This entry seeks, among 12 crystals of space group P-3m1, one with an elastic constant C33 of 344.72 GPa, within 20.00 GPa. The elastic constant C33 is calculated for one candidate at a time with PET-OMat-S in UPET 0.3.1. Each candidate's volume per atom, taken from earlier calculations, is shown in the following table.

```
candidate    volume per atom (Å³)
NiAgSn2                    20.445
Al6Co2AgIr3                13.539
ZnPb2Te2Se                 29.578
Ta2NbP3                    16.284
CoNi2                      10.777
HfTi3AlN3                  12.031
Ta2NbC3                    11.300
LaScO3                     13.997
Ga2FeF9                    14.301
VMo3N4                      9.763
Hf4In2CN                   17.369
BaSn2                      36.682
```

Earlier results for crystals of space group P-3m1 show that those with a larger volume per atom mostly have a lower elastic constant C33. This guides the choice among the candidates. A first calculation, for VMo3N4, yields 743.17 GPa. Since the result exceeds the target, ZnPb2Te2Se follows, its volume per atom being larger at 29.578 Å³. The result is 67.34 GPa. On a straight line through the previous two results, the target falls at a volume per atom of about 21.445 Å³. Next is NiAgSn2 (20.445 Å³), giving 111.64 GPa. Since the result falls short of the target, CoNi2 follows, its volume per atom being smaller at 10.777 Å³. The result is 379.39 GPa. A straight line through the last two results puts the target at a volume per atom of about 12.029 Å³. Of the remaining candidates, HfTi3AlN3 comes nearest (12.031 Å³) and gives 333.43 GPa. This is the crystal the search was looking for, found after five runs.